The search covers 11 crystals that contain lithium, looking for a maximum zone-centre phonon frequency without LO shift of 770 cm⁻¹ within 20 cm⁻¹, and each candidate is calculated individually with MACE-MPA-0 in MACE 0.3.16. The mean atomic mass is already known for every candidate and is listed below.

```
candidate            mean atomic mass (u)
Li5SbO (F-43m)                      24.64
Li2CdSiSe4 (I-4)                    58.78
NaLiNbO2 (P3m1)                     30.97
Li6NiPb2 (P-62m)                    57.19
LiAgPtSn (F-43m)                   107.15
Li3Bi (Fm-3m)                       57.45
Li2PbSb2O7 (I4/mmm)                 48.05
LiCu3O2 (Pn-3m)                     38.26
Li2Ta2CdO7 (I4/mmm)                 50.02
LiGaIr4O8 (F-43m)                   69.54
LiScNb2O6 (P4/mmm)                  33.37
```

Since earlier results for crystals that contain lithium show that a higher mean atomic mass mostly comes with a lower maximum zone-centre phonon frequency without LO shift, that relation is used to decide which candidate to try.

For the first candidate, Li6NiPb2, the calculated maximum zone-centre phonon frequency without LO shift is 327 cm⁻¹. The value falls short, so the next choice is Li5SbO, whose mean atomic mass of 24.64 u is lower. Its result is 775 cm⁻¹. That matches the target of 770 cm⁻¹, and the search ends after two runs.